# Screening point defects in crystals that contain palladium by maximum gap near the Fermi level

Which of 8 point defects in crystals that contain palladium has a maximum gap near the Fermi level of 0.856 eV, within 0.040 eV? We calculate the maximum gap near the Fermi level one candidate at a time with r2SCAN in VASP 6.6.1. For each candidate, the table gives the change in volume per atom known from earlier calculations.

| candidate | crystal structure | defect | change in volume (%) |
|---|---|---|---|
| PdS | P4_2/m | In-doped, cell of 32 atoms | 2.266 |
| ThPdSn | half-Heusler | La-doped, cell of 24 atoms | 0.410 |
| ZrPdSn | half-Heusler | P-doped, cell of 24 atoms | -1.752 |
| K2PdCl4 | P4/mmm | Na-doped, cell of 28 atoms | -2.295 |
| Rb2PdCl6 | Fm-3m | K-doped, cell of 36 atoms | -0.693 |
| Na2PdC2 | P-3m1 | Rh-doped, cell of 30 atoms | 0.479 |
| Sr2PdO3 | Immm | F-doped, cell of 30 atoms | 0.930 |
| ScPdSb | half-Heusler | Sr-doped, cell of 24 atoms | 3.104 |

We let earlier results guide the choice: for point defects in crystals that contain palladium, the maximum gap near the Fermi level is mostly smaller where the change in volume per atom is larger.

1. First we compute In-doped PdS and find a maximum gap near the Fermi level of 0.225 eV.
2. That is too low, so we take a crystal with a smaller change in volume per atom: La-doped ThPdSn, with 0.410 %. It gives 0.429 eV.
3. Too low, so we turn to a smaller change in volume per atom and pick K-doped Rb2PdCl6 (-0.693 %). The result is 1.425 eV.

The search uses three runs in total. Its results and its guiding rule narrow the change in volume per atom down to the range between -0.693 % and 0.410 %. The list of untried candidates contains nothing in that range, so we end the search with La-doped ThPdSn as the closest case, at 0.429 eV.